**The pressure that brings H3SeC4 (P2_1/c) to the wanted density**

The question is at which pressure the density of H3SeC4 (P2_1/c) reaches 2.465 g/cm³, within 0.030 g/cm³. I answer it with HSE06+D3 calculations in VASP. Keep in mind that the setup allows 0, 1, 2, 3 and 4 GPa and nothing else.

My first run is at 0 GPa. It gives 2.129 g/cm³. So far the value comes out too low. I choose 1 GPa next because pressure raises the density, and it gives 2.320 g/cm³.

The linear estimate from the last two runs puts the target at about 1.8 GPa. At 2 GPa, the closest setting I can use, the value is 2.454 g/cm³. That is within the tolerance, and the search stops here.